How the pressure sets the volume per atom of NaZnCO3F (P-6m2)

Our aim is a volume per atom of 10.20 Å³ for NaZnCO3F (P-6m2), within 0.03 Å³, by choosing the pressure. We find the right setting through LDA calculations done with GPAW 26.7.0. Keep in mind that runs are possible at 0, 2, 4 and 6 GPa and at no other settings.

The first run, at 0 GPa, gives 10.59 Å³.

We know that pressure lowers the volume per atom. With the current value too high, this points to 2 GPa as the next setting, and the run there gives 10.39 Å³.

If we draw a straight line through the last two results, it meets the target near 3.9 GPa. We therefore run at 4 GPa, the closest available setting, and obtain 10.21 Å³.

Since this falls within the tolerance, the search ends after three runs.